**Search across crystals that contain lanthanum for a given refractive index**

Target: a refractive index of 2.680, within 0.020, among 11 crystals that contain lanthanum. Candidates are calculated sequentially with PBEsol in the unnamed code. The candidates and their band gap, as found in earlier calculations, are as follows.

```
candidate  structure  band gap (eV)
LaTa3O9         Pnma            2.8
La2MgTiO6        R-3            3.3
Ba2LaTaO6       C2/m            3.6
LaY2Cu3O6       C2/m            2.5
LaCuO2      P6_3/mmc            2.4
KLaTi2O6        Amm2            1.9
La2C2SO           Cm            2.0
La4C4S3O          Cm            1.8
La2HSeSF       P-6m2            1.7
Ba2LaNbO6       C2/m            3.1
LaYSe3          Pnma            1.7
```

Earlier results for crystals that contain lanthanum show that those with a larger band gap mostly have a lower refractive index, and this guides the choice of the next candidate.

The search starts with La2MgTiO6. Its refractive index comes out at 2.307. Too low. The next choice is La2C2SO, whose band gap of 2.0 eV is smaller, and it yields 2.344. The result lies below the target. We therefore move to a smaller band gap and try La2HSeSF (1.7 eV), which gives 2.666. The value is close enough to 2.680, so this is the crystal required.